Selecting from crystals of space group Pmm2 that contain oxygen by Young's modulus

The task: find one of 12 crystals of space group Pmm2 that contain oxygen whose Young's modulus is 185 GPa, within 6 GPa. We calculate candidates one by one with PBEsol in VASP 6.6.1. Earlier calculations give the formation energy of each candidate. The table lists them.

```
candidate  formation energy (eV/atom)
BaHf2PbO6                      -3.070
ZrHfTeO3                       -2.727
SrSn2PbO6                      -1.932
BaCaZr2O6                      -3.341
BaZr2PbO6                      -2.978
KLaZr2O6                       -3.306
BaTi2SnO6                      -2.801
BaZr2SnO6                      -2.960
NaYSO                          -2.085
BaHf2SnO6                      -3.063
YCuTeO                         -1.482
BaSrZr2O6                      -3.380
```

Among crystals of space group Pmm2 that contain oxygen, a higher formation energy mostly goes with a lower Young's modulus, as earlier results show. This guides our next pick. Candidate one is YCuTeO. The calculation gives 82 GPa. Below the target. Next comes ZrHfTeO3, with a lower formation energy of -2.727 eV/atom. It gives 69 GPa. The result for ZrHfTeO3 moves away from the target. This goes against the rule of thumb. So the formation energy is not all that counts. The search goes on. We need a higher value, so we move to a lower formation energy. BaSrZr2O6 has -3.380 eV/atom and gives 214 GPa. A straight line through the last two results puts the target at a formation energy of about -3.249 eV/atom. KLaZr2O6 comes nearest among those left, with -3.306 eV/atom. It gives 185 GPa. This is the crystal we are looking for, so the search ends.